**Dependence of the density of LiPd (WC type) on biaxial strain in the (10-10) plane, with a search for a set value**

For LiPd (WC type), the biaxial strain in the (10-10) plane is sought at which the density comes to 6.515 g/cm³, with a tolerance of 0.020 g/cm³. Each run uses PBE as implemented in CP2K. The available runs are restricted to the settings -1.5, 0, +1.5 and +3 %.

The search starts at 0 %, where the result is 6.641 g/cm³. It is known that stretching a crystal usually lowers its density. With the present value too high, the appropriate next setting is +3 %, and it gives 6.391 g/cm³. From the last two runs, a linear estimate puts the target at approximately +1.5 %. The next run is therefore at +1.5 %, the nearest setting available, and gives 6.513 g/cm³. The value is within the tolerance of the target, so the search stops here, after three runs in total.